The question considered here is at which biaxial strain in the (0001) plane the in-plane stress of Ru (hcp) reaches 6.7 GPa, to within 0.8 GPa. It is answered by calculations with GFN1-xTB in tblite. It should be understood that results can be obtained solely at -1.6, -0.8, +0.8 and +1.6 %.

The first run, at -0.8 %, gives -4.1 GPa.

The value obtained so far is too low. Since more stretching needs more tensile stress, the next run is made at +0.8 %, which gives 3.6 GPa.

A linear estimate from the last two results places the target near +1.44 %. The run is therefore made at +1.6 %, the closest setting available, and yields 6.7 GPa.

This result agrees with the target of 6.7 GPa within the tolerance, and the search ends after three runs.